**Search for the share of Te replaced by Se at which GeBiSbTe4 (single layer) reaches a target film height**

Runs with LAK in VASP determine at which share of Te replaced by Se the film height of GeBiSbTe4 (single layer) comes to 10.55 Å, within 0.04 Å. Runs are possible only at the following settings: 0, 25, 50, 75 and 100 %.

The first run, at 25 %, gives 10.87 Å. Too high, with no direction known from one run. A second run at 0 % yields 11.12 Å. Taking the last two runs as a straight line, the target falls at about 57 %. The closest setting available, 50 %, yields 10.83 Å. The last two runs, joined by a straight line, put the target at about 98 %. The run at 100 %, nearest available, gives 10.34 Å. A linear estimate through the last two results gives about 79 %. Nearest available is 75 %: 10.57 Å. This meets the target within the tolerance. The search ends after five runs.